Finding the biaxial strain in the (001) plane that gives Ga2In2Sb3P (Amm2) the mean nearest-neighbour distance we want

Suppose we want the mean nearest-neighbour distance of Ga2In2Sb3P (Amm2) to be 2.6094 Å, give or take 0.0010 Å. What biaxial strain in the (001) plane is needed? Calculations with PBE+D3, using GPAW, will tell us. Only the following settings are available for the runs: 0, +0.8, +1.6 and +2.4 %.

A first run at 0 % returns 2.6062 Å.

So far the value is too low. Since stretching a crystal usually moves its atoms apart, the next setting to try is +0.8 %, which gives 2.6136 Å.

The settings 0 % and +0.8 % are neighbours, and the target of 2.6094 Å lies between their results, but neither result is within the tolerance. The closest is 0 %, with 2.6062 Å. A straight line between the two results would reach the target at about +0.35 %.